**NbC (rock salt): adjusting biaxial strain in the (001) plane to reach a chosen basal-plane product of resistivity and mean free path**

Using r2SCAN in the unnamed plane-wave code, we look for the biaxial strain in the (001) plane at which the basal-plane product of resistivity and mean free path of NbC (rock salt) comes to 7.064 ×10⁻¹⁶ Ω m², with a tolerance of 0.010 ×10⁻¹⁶ Ω m². The calculations are possible at -1.6, -0.8, +0.8 and +1.6 % and at no other setting.

We begin with a run at +1.6 %, which gives 7.292 ×10⁻¹⁶ Ω m².

I start at one end of the range, and the result is too high. This leaves settings on one side only. With +0.8 %, the value becomes 7.205 ×10⁻¹⁶ Ω m².

From a linear estimate based on the last two runs, we expect the target near -0.50 %. We run at -0.8 %, the closest available setting, and obtain 7.067 ×10⁻¹⁶ Ω m².

Since the value is within the tolerance, the search ends.